The task is to find the strain along [010] under uniaxial stress at which the minimum direct gap of Al2GaInP4 (Pm) reaches 2.217 eV, within 0.006 eV. This is answered by calculations with HSE06@PBE in GPAW 26.7.0. The geometries used here come from a relaxation carried out beforehand with r2SCAN. A run may be performed at each of the settings -1.5, -0.75, 0, +0.75 and +1.5 %, but at no other setting.

The initial calculation at 0 % yields 2.248 eV. The value is too high, and with only one run the direction is undetermined. The second run, at +1.5 %, gives 2.178 eV. Taking the last two runs and assuming a straight line, the target is expected near +0.66 %. The nearest possible setting is +0.75 %, and it gives 2.215 eV. This lies within the tolerance of the target value, and no further runs are needed.